**Selecting a crystal with a target elastic constant C33 from crystals that contain indium**

Which of 13 crystals that contain indium reaches an elastic constant C33 of 223 GPa, within 6 GPa? To answer this, the elastic constant C33 is calculated with PBEsol in GPAW 26.7.0, one candidate after another.

For each of the candidates, the volume per atom is known from previous calculations, as summarised in the table that follows.

| candidate | structure | volume per atom (Å³) |
|---|---|---|
| AlInSbP | R3m | 27.03 |
| NaInTe2 | I4/mcm | 29.89 |
| AlIn3Sb4 | P3m1 | 32.98 |
| InAgO2 | R-3m | 14.60 |
| Rb2AlInSe4 | I-42m | 28.49 |
| GaIn2Sb3 | I-4m2 | 32.31 |
| InCuAg2 | P4/mmm | 16.43 |
| InCd2AgSe4 | I-42m | 27.62 |
| InP | wurtzite | 25.31 |
| InAuTe2 | P3m1 | 32.73 |
| InTlI2 | P4/mmm | 34.77 |
| Al2InSbP2 | I-4m2 | 24.75 |
| ScIn3O6 | R3 | 12.43 |

For crystals that contain indium, earlier results indicate that a larger volume per atom mostly comes with a lower elastic constant C33. This relation is used to direct the search.

The search opens with InP, for which the elastic constant C33 comes to 132 GPa. Since this is too low, a crystal with a smaller volume per atom is taken next: InCuAg2, with a volume per atom of 16.43 Å³, which gives 137 GPa. This falls short of the target, and the search therefore turns to a crystal with a smaller volume per atom, namely ScIn3O6 (12.43 Å³). Its result is 222 GPa. With this result, the crystal in question is identified as the one that was sought, after three runs in total.